**Finding the biaxial strain in the (001) plane that sets the volume per atom of Li2PtF6 (P4_2/mnm)**

Which biaxial strain in the (001) plane brings the volume per atom of Li2PtF6 (P4_2/mnm) to 11.30 Å³? We accept results within 0.02 Å³. Each run is done with UPET at the PET-OMAD-S level. Runs are only possible at 0, +1, +2 and +3 %.

Starting point: 0 %. This gives 10.98 Å³. The last result is too low. The relevant physics is that stretching a crystal usually gives it more volume. +2 % lies on the side this suggests. Its result is 11.30 Å³. The result falls within the tolerance. The search is done, with two runs in total.